Target surface energy among films with (11-20) faces

This page records a search among 15 films with (11-20) faces for a surface energy of 0.83 J/m², within 0.10 J/m². Each candidate is calculated in turn with PET-MAD-S 1.6 in UPET 0.3.1. Values of mean nearest-neighbour distance, known for each candidate from previous calculations, are summarised in the following table.

```
candidate           crystal structure    film  mean nearest-neighbour distance (Å)
Al2Ga2InSb5(11-20)                R3m   6.6 Å                                 2.66
CoPtO2(11-20)                    R-3m   5.6 Å                                 1.88
SnPb2Se3(11-20)                 P-3m1   8.5 Å                                 2.81
LiCuBrCl(11-20)                  P3m1   9.7 Å                                 2.31
YScAlN3(11-20)                   P3m1   6.4 Å                                 2.01
Zr2CN(11-20)                     R-3m   8.2 Å                                 2.21
AlGaSbAs(11-20)                   R3m   4.2 Å                                 2.46
AlInP2(11-20)                     R3m  10.0 Å                                 2.39
Al2TeC(11-20)                     R3m   9.1 Å                                 2.10
Li2MgGe2Sn(11-20)                 R3m   4.5 Å                                 2.65
AlInAs2(11-20)                   P3m1  12.4 Å                                 2.49
Cd2TeSe(11-20)                   P3m1  11.3 Å                                 2.67
InAgAu3(11-20)                   P3m1   6.9 Å                                 2.76
HfTiC2(11-20)                    R-3m   6.3 Å                                 2.06
TiP(11-20)                   P6_3/mmc   6.9 Å                                 2.39
```

Earlier results for films with (11-20) faces show that those with a larger mean nearest-neighbour distance mostly have a lower surface energy. This was used to guide the choice of candidates.

First, CoPtO2(11-20) is tried, giving 2.15 J/m². The result is above the target. Zr2CN(11-20), whose mean nearest-neighbour distance is larger (2.21 Å), is calculated next, and 3.23 J/m² is obtained. The result for Zr2CN(11-20) moved away from the target, against the rule of thumb, so the mean nearest-neighbour distance is not all that counts. The search is continued. Since the value is too high, a larger mean nearest-neighbour distance is looked for. InAgAu3(11-20) (2.76 Å) is chosen and gives 0.78 J/m². With this, the sought crystal is found, and no further candidates were calculated.